Our aim is to find the biaxial strain in the (11-20) plane at which Cr2Si (P-3m1) has a density of 6.18 g/cm³, within 0.01 g/cm³. To this end we carry out a series of PET-OMat-S calculations in UPET 0.3.1. The calculations, however, can be carried out only at -2.4, -1.6, -0.8 and 0 %, so any answer has to come from among these settings.

Our first run is made at 0 % and returns 6.11 g/cm³. To correct a value that is too low, we use the fact that stretching a crystal usually lowers its density. It points to -1.6 % as the next setting, for which we find 6.24 g/cm³. A straight line through the last two runs reaches the target at about -0.86 %. The nearest available setting is -0.8 %, which gives 6.18 g/cm³. Since this is within the tolerance of the target, the search ends at this point.